Which of 10 point defects in crystals that contain selenium has a change in volume per atom of −1.5 %, within 0.1 %? The change in volume per atom is calculated for one candidate at a time, with PBE+D3(BJ) in VASP. Values of the distance to the site's neighbours from earlier calculations are given below for all candidates.

| candidate | crystal structure | defect | mean distance to neighbours (Å) |
|---|---|---|---|
| NbMoSe4 | P-6m2 | As-doped, cell of 24 atoms | 2.591 |
| Sb2TeSe2 | R-3m | Si-doped, cell of 35 atoms | 2.771 |
| Pt3Se4S2 | P-3m1 | Cl-doped, cell of 36 atoms | 2.547 |
| Ga3InSe4 | Cm | 8.33% Si | 2.427 |
| NbSnSe2S2 | P3m1 | Bi-doped, cell of 24 atoms | 2.972 |
| TiMoSeS3 | P3m1 | Sb-doped, cell of 24 atoms | 2.925 |
| NbWTeSe3 | P3m1 | Sb-doped, cell of 24 atoms | 2.747 |
| WMoSeS3 | P3m1 | P-doped, cell of 24 atoms | 2.407 |
| GaIn3Se3S | P3m1 | Br-doped, −1.5% biaxial strain in the (0001) plane, cell of 32 atoms | 2.718 |
| Nb2Mo2Se7S | P3m1 | P-doped, cell of 36 atoms | 2.414 |

For point defects in crystals that contain selenium, earlier results indicate that the distance to the site's neighbours and the change in volume per atom mostly rise together. Candidates were therefore chosen on this basis.

The first candidate is Sb-doped TiMoSeS3, and its change in volume per atom comes out as 2.5 %.

Since the value is too high, a candidate with a smaller distance to the site's neighbours is chosen. P-doped WMoSeS3 (2.407 Å) gives −1.4 %.

The target −1.5 % is thereby met, so this crystal was taken as the one looked for.